# Exercise: screening crystals that contain antimony by longitudinal speed of sound

We look for a crystal with a longitudinal speed of sound of 5.535 km/s, give or take 0.100 km/s, among 10 crystals that contain antimony. The calculations use PBEsol in VASP 6.6.1 and are done for one candidate at a time.

For each candidate, the mean atomic mass is known in advance. It is listed here.

| candidate | structure | mean atomic mass (u) |
|---|---|---|
| AlGa3SbP3 | P3m1 | 56 |
| Ga3InSbAs3 | Cm | 84 |
| Sc2NiPdSb2 | P-4m2 | 83 |
| GeSb | rock salt | 97 |
| Al2GaSb2P | Imm2 | 66 |
| Hf4CoIr3Sb4 | P-43m | 153 |
| InAuSb | P4/nmm | 145 |
| Al5SbAs3P | Cm | 51 |
| BaMg2Sb2 | P-3m1 | 86 |
| BiSbTe2S | Pm | 124 |

Since earlier results for crystals that contain antimony show the longitudinal speed of sound mostly falling as the mean atomic mass rises, we choose candidates with this in mind.

The first candidate is Sc2NiPdSb2, and its longitudinal speed of sound comes out as 5.230 km/s. This is too low, so we turn to a crystal with a lower mean atomic mass: AlGa3SbP3, with 56 u. It gives 5.323 km/s. The result is below the target. The next candidate should have a lower mean atomic mass, so we take Al5SbAs3P (51 u) and obtain 5.779 km/s. The last step is to compare the remaining candidates with the range the search now calls for. By the search rule and the results so far, a mean atomic mass between 51 u and 56 u is needed to reach 5.535 km/s. None of the untried candidates has one. With three runs made in total, the search ends, and the closest result belongs to AlGa3SbP3, with 5.323 km/s.